Solution sheet: biaxial strain in the (001) plane and the Fermi velocity of LiAlAg2 (P4/mmm)

We look for the biaxial strain in the (001) plane that brings the Fermi velocity of LiAlAg2 (P4/mmm) to 11.96 ×10⁵ m/s. A deviation of 0.01 ×10⁵ m/s is allowed. The method is PBE+SOC, in GPAW. The structures come from an earlier relaxation with PBE. We can run the calculation at 0, +0.5, +1 and +1.5 % only.

Start at +0.5 %. The result is 12.03 ×10⁵ m/s. Too high, and one run gives no direction. A second run follows at 0 %. It gives 12.07 ×10⁵ m/s. The last two runs give a straight line. It reaches the target at about +1.37 %. We run at +1.5 %, the nearest setting, and get 11.85 ×10⁵ m/s. Between +0.5 % and +1.5 % the target is crossed. The next setting is +1 %. It gives 11.96 ×10⁵ m/s. This is within the tolerance of the target value. We stop here after four runs.